Finding the biaxial strain in the (001) plane that sets the electronic permittivity of TiO2 (I4_1/amd)

Which biaxial strain in the (001) plane brings the electronic permittivity of TiO2 (I4_1/amd) to 6.62? We accept results within 0.01. Each run is done with VASP 6.6.1 at the PBEsol level. Runs can be done at -3, -2, -1 and 0 % and nowhere else. Any answer has to come from one of these settings.

Starting point: -1 %. This gives 6.67.

The value is above the target. To find the direction, a second run is made at -3 %. The result is 6.57.

A linear estimate from the last two points puts the target near -2.0 %. We run -2 %, the closest setting. It gives 6.62.

The result falls within the tolerance. The search is done, with three runs in total.

All runs from this page are collected here. They appear in the order they were made.

| strain (%) | electronic relative permittivity |
|---|---|
| -1 | 6.67 |
| -3 | 6.57 |
| -2 | 6.62 |